### Control of the biaxial strain in its plane to set the maximum zone-centre phonon frequency without LO shift of Hf2TiSe3S3 (single layer)

For Hf2TiSe3S3 (single layer), the biaxial strain in its plane required for a maximum zone-centre phonon frequency without LO shift of 303.1 cm⁻¹ within 1.0 cm⁻¹ is located by successive PBE runs in VASP. Calculations are available only at the following settings: 0, +1, +2 and +3 %.

The first setting, 0 %, yields 316.8 cm⁻¹. With the first result, obtained at the end of the range, exceeding the target, the remaining candidates all lie on one side. +1 % follows and yields 309.7 cm⁻¹. Taking the last two results as linear gives about +1.9 % for the target. The nearest available setting is +2 %, with 302.4 cm⁻¹. This agrees with the target within the tolerance. The search ends after three runs.